Among 14 crystals of space group I-4, a crystal with a band gap of 1.37 eV is sought, within a tolerance of 0.10 eV. Each candidate is calculated in turn, with rev-vdW-DF2 in CP2K.

Earlier calculations provide the volume per atom for every candidate, as given in the following table.

```json
[
  {"candidate": "HfGe5N8", "volume per atom (Å³)": 12.3},
  {"candidate": "Cu2ZnSnS4", "volume per atom (Å³)": 20.5},
  {"candidate": "Zr2SiGeO8", "volume per atom (Å³)": 10.3},
  {"candidate": "ZnGaInTe4", "volume per atom (Å³)": 32.8},
  {"candidate": "ZnAl2Se4", "volume per atom (Å³)": 24.3},
  {"candidate": "LiZnPTe4", "volume per atom (Å³)": 31.4},
  {"candidate": "ZnAlInSe4", "volume per atom (Å³)": 25.8},
  {"candidate": "Si5GeN8", "volume per atom (Å³)": 10.1},
  {"candidate": "ZnIn2Se4", "volume per atom (Å³)": 27.6},
  {"candidate": "ZnCdSn2As4", "volume per atom (Å³)": 28.0},
  {"candidate": "AlGaCu2S4", "volume per atom (Å³)": 18.9},
  {"candidate": "ZnIn2Te4", "volume per atom (Å³)": 34.6},
  {"candidate": "LiZnPSe4", "volume per atom (Å³)": 24.8},
  {"candidate": "ZrSi5N8", "volume per atom (Å³)": 10.7}
]
```

The choice is guided by a trend seen in earlier results for crystals of space group I-4: where the volume per atom is larger, the band gap is mostly smaller. The first calculation, for ZnIn2Se4, yielded 0.81 eV. The value lies below the target. The next calculation was for ZnAl2Se4, which has a smaller volume per atom (24.3 Å³), and the result was 2.11 eV. A linear estimate from the last two results placed the target at a volume per atom of about 26.2 Å³. The nearest candidate left was ZnAlInSe4 (25.8 Å³), which gave 1.34 eV. This identifies the crystal in question, and no further candidates were examined.